Screening crystals that contain cadmium by formation energy

The question: which of 15 crystals that contain cadmium has a formation energy of -0.6387 eV/atom, within 0.0800 eV/atom? The formation energy is calculated with MACE-MPA-0 in MACE, for one candidate at a time. We start from known values. Earlier calculations give the mean nearest-neighbour distance listed here for each candidate.

```
candidate     structure  mean nearest-neighbour distance (Å)
In4CdAs4Se          R3m                                2.668
Mg5CdO6              Cm                                2.002
Zn2CdHgS4         P-42m                                2.427
Mn2Cd2AsP          P4mm                                2.512
Cd4Te2SeS          P3m1                                2.722
Cd6TeSe3S2         P3m1                                2.656
Cd2Ni3Sn2          C2/m                                2.586
CdHgIr2O6          Amm2                                2.095
LaCd2SbO6           R-3                                2.106
CdSnS2           P4/mmm                                2.833
Nb2Cd2O7          Fd-3m                                2.078
Al2GaInCd2O8         Pm                                1.985
MgCd3Se2S2         P3m1                                2.594
Li2CdSi2Sn          R3m                                2.632
CdHgS2              R3m                                2.582
```

In crystals that contain cadmium, mean nearest-neighbour distance and formation energy mostly move together. Those with a larger mean nearest-neighbour distance tend to have a higher formation energy. We choose with this in mind.

1. We begin with LaCd2SbO6. It gives -1.9695 eV/atom.
2. That is too low. So we pick a crystal with a larger mean nearest-neighbour distance: CdHgS2, whose mean nearest-neighbour distance is 2.582 Å. It gives -0.3904 eV/atom.
3. A straight line through the last two results puts the target at a mean nearest-neighbour distance of about 2.507 Å. Of the candidates left, Mn2Cd2AsP comes nearest, at 2.512 Å, and it gave -0.1019 eV/atom.
4. Against the rule of thumb, Mn2Cd2AsP takes us further from the target. The mean nearest-neighbour distance is clearly not the only factor. We keep going. A smaller mean nearest-neighbour distance should bring the value down. So we try Zn2CdHgS4, at 2.427 Å. The result is -0.5859 eV/atom.

This is the crystal we were looking for.